**Search over pressure for a set density in Ge2TeSe (P4/mmm)**

Question: which pressure brings the density of Ge2TeSe (P4/mmm) to 6.34 g/cm³, within 0.01 g/cm³? Method: AM05 in VASP 6.6.1. The settings that can be computed are 0, 0.5, 1, 1.5 and 2 GPa.

First run: 6.28 g/cm³ at 1.5 GPa.
A value that is too low calls for a change of setting. It is known that pressure raises the density. This points to 2 GPa. With 2 GPa, the value is 6.33 g/cm³.
The search ends here, after two runs. The result is within the tolerance.